# SnO2 (rutile): finding the biaxial strain in the (001) plane that gives the wanted minimum direct gap

This entry records a search over biaxial strain in the (001) plane for SnO2 (rutile). The target is a minimum direct gap of 0.42 eV, within 0.02 eV, and each run is an RPBE calculation in VASP 6.6.1. The available runs cover -3, -1.5, 0, +1.5 and +3 % and nothing in between.

The run at -1.5 % comes out at 0.62 eV. Since the result is too high and one point gives no direction, I add a run at -3 %. It gives 0.75 eV. A straight line through the last two runs reaches the target at about +0.8 %. The nearest setting available is +1.5 %, which gives 0.42 eV. This lies close enough to the target of 0.42 eV, and I stopped after three runs.